Which pressure puts the lattice parameter a of VW2Si6 (Immm) where we want it

To find the pressure that brings the lattice parameter a of VW2Si6 (Immm) to 3.1326 Å (within 0.0040 Å), I ran a series of r2SCAN calculations with VASP 6.6.1. The settings available are 0, 4, 8, 12 and 16 GPa. No other values can be run.

I started at 4 GPa, which gives 3.1683 Å.

The value so far is too high. Since pressure usually shortens the lattice parameters, the next setting to try is 12 GPa, and that gives 3.1319 Å. The result is within the tolerance around the target, which ends the search after two runs.